# Maximum zone-centre phonon frequency without LO shift across crystals that contain strontium: finding a crystal with a set value

Among 13 crystals that contain strontium, we search for one with a maximum zone-centre phonon frequency without LO shift of 757.8 cm⁻¹ within 10.0 cm⁻¹, calculating each candidate separately with MACE-MPA-0 in MACE. The volume per atom of each candidate is known from earlier calculations and is listed in the table below.

\begin{tabular}{lr}
\hline
candidate & volume per atom (Å³) \\
\hline
SrSiO3 (cubic perovskite) & 10.069 \\
SrZr3O6 (R32) & 13.576 \\
SrCeO3 (P3m1) & 15.715 \\
SrTi2PbO6 (I-42m) & 12.414 \\
SrHfAl2O6 (Imm2) & 10.607 \\
SrMgB8 (Pmn2\_1) & 9.960 \\
Sr2ZrRuO6 (Pmm2) & 13.784 \\
SrAl2PbO6 (Imm2) & 11.124 \\
BaSrNb2O6 (Fm-3m) & 13.936 \\
Sr2NbRuO6 (I4/m) & 13.070 \\
Sr3ZrSn2O9 (Cmmm) & 14.178 \\
SrMgCuBi2 (P3m1) & 30.094 \\
SrMgNb2O6 (P4/mmm) & 13.228 \\
\hline
\end{tabular}

Here we rely on earlier results for crystals that contain strontium, in which a larger volume per atom mostly goes together with a lower maximum zone-centre phonon frequency without LO shift.

1. To start, we take SrMgNb2O6, which gives 709.3 cm⁻¹.
2. To bring the value up, the next candidate has a smaller volume per atom: SrAl2PbO6 (11.124 Å³). It returns 674.2 cm⁻¹.
3. The value for SrAl2PbO6 went the wrong way, which shows that volume per atom alone does not decide the outcome. We go on. As the value falls short of the target, the next candidate should have a smaller volume per atom. This is SrMgB8, at 9.960 Å³, which gives 933.5 cm⁻¹.
4. Too high, then. Next is SrHfAl2O6, whose volume per atom of 10.607 Å³ is larger, and it yields 762.8 cm⁻¹.

Here we have found the crystal in question, and no further run is needed.